## Adjusting the minimum direct gap of GaN (zinc blende) by varying the biaxial strain in the (001) plane

Here the aim is to adjust the biaxial strain in the (001) plane until the minimum direct gap of GaN (zinc blende) comes within 0.010 eV of 1.446 eV. Each run is a calculation with PBE in the unnamed code. It should be kept in mind that runs are possible at -0.75, 0, +0.75 and +1.5 % and at no other settings.

The first run, at +1.5 %, gives 1.361 eV.

With the first run at an end of the range and its result too low, the remaining candidates lie on one side. +0.75 % is run next and gives 1.450 eV. This lies within the tolerance, and we stop the search at this point.